# W (bcc): matching a target mean nearest-neighbour distance through the pressure

The task was to find the pressure that brought the mean nearest-neighbour distance of W (bcc) to 2.7284 Å, within 0.0020 Å. Each run was an EAM calculation done in LAMMPS 22 Jul 2025. We restricted ourselves to 0, 4, 8, 12 and 16 GPa, because no calculations could be carried out at any other setting.

We started at 16 GPa and got 2.6988 Å. We were too low at this stage. Since pressure usually brings the atoms closer together, we moved to 8 GPa, on the side that should correct this. That run gave 2.7187 Å.

The last two runs defined a straight line, which met the target at about 4.1 GPa. We chose 4 GPa as the nearest setting, and it gave 2.7294 Å. That result fell within the tolerance of the target, and we ended the search after three runs.